# Finding the biaxial strain in the (001) plane that gives YNiBi (half-Heusler) its target maximum zone-centre phonon frequency without LO shift

This part of the work searches over biaxial strain in the (001) plane for YNiBi (half-Heusler) until its maximum zone-centre phonon frequency without LO shift matches 207 cm⁻¹ to within 1 cm⁻¹, using PET-OMAD-S calculations in UPET. We can carry out the calculations at -3, -1.5, 0, +1.5 and +3 %, and at no other settings.

The first run, at 0 %, gives 186 cm⁻¹. Too low so far. To see which way the value moves, we ran a second point at -1.5 % and got 196 cm⁻¹. Drawing a straight line through the last two results puts the target near -3.1 %. We ran the closest available setting, -3 %, and got 206 cm⁻¹. That result falls inside the tolerance, which completes the search.

Below is the complete list of runs, kept in the order they were made.

| strain (%) | max. phonon at Γ, no LO shift (cm⁻¹) |
|---|---|
| 0 | 186 |
| -1.5 | 196 |
| -3 | 206 |